# Locating the biaxial strain in the (0001) plane that yields a desired volume per atom for Ga4In4Se7S (P3m1)

We determine the biaxial strain in the (0001) plane at which Ga4In4Se7S (P3m1) attains a volume per atom of 26.982 Å³ to within 0.060 Å³, using PBE+D3(BJ) in GPAW. Runs can be carried out only at -1.5, -0.75, 0, +0.75 and +1.5 %, with no intermediate settings.

The first run, at 0 %, gives 26.467 Å³. The value obtained so far is too low. It is known that stretching a crystal usually gives it more volume, so the search moves to +1.5 % and obtains 27.014 Å³. No further adjustment is required, as this result meets the tolerance. An interpolation between runs gives about +1.412 % for exactly 26.982 Å³.